At which pressure does the lattice parameter a of Pd3Ir (P-6m2) reach 2.701 Å, within 0.001 Å? Calculations with LDA in Quantum ESPRESSO answer this. Runs can only be done at 0, 2, 4 and 6 GPa. Nothing in between is available.

Starting at 0 GPa, the calculation returns 2.706 Å. The value so far is too high. Since pressure usually shortens the lattice parameters, the next run moves to 2 GPa, which gives 2.700 Å. This lies within the tolerance, and the search ends. For exactly 2.701 Å, interpolation between the runs suggests about 1.67 GPa.